### Volume per atom of InF3 (ReO3 type) as a function of biaxial strain in the (001) plane

For InF3 (ReO3 type), the volume per atom should be 16.2 Å³, within 0.1 Å³. Which biaxial strain in the (001) plane gives this? LDA calculations in SIESTA are used to find out. The choice of setting is limited to -3.6, -2.4, -1.2 and 0 %.

We begin at -1.2 % and get 17.0 Å³. The result is too high. Recall that stretching a crystal usually gives it more volume. We therefore try -3.6 % and get 16.3 Å³. The value lies within the tolerance, so we stop.